**On the biaxial strain in the (110) plane required for a given density of Sr2SnO4 (I4/mmm)**

For Sr2SnO4 (I4/mmm), the biaxial strain in the (110) plane is sought at which the density comes to 5.66 g/cm³, within 0.01 g/cm³. Each run is a calculation with PET-OMAD-S in UPET. The set of settings at which calculations were possible is limited to -1.6, -0.8, 0, +0.8 and +1.6 %.

The search begins at 0 %, where the value obtained is 5.77 g/cm³. Given that the present result is too high, and given that stretching a crystal usually lowers its density, the appropriate next setting is +0.8 %. It gives 5.71 g/cm³. Drawing a straight line through the two most recent results suggests about +1.47 %. The run is therefore made at +1.6 %, the nearest available setting, and yields 5.66 g/cm³. This value meets the target of 5.66 g/cm³ within the tolerance, so no further runs are required.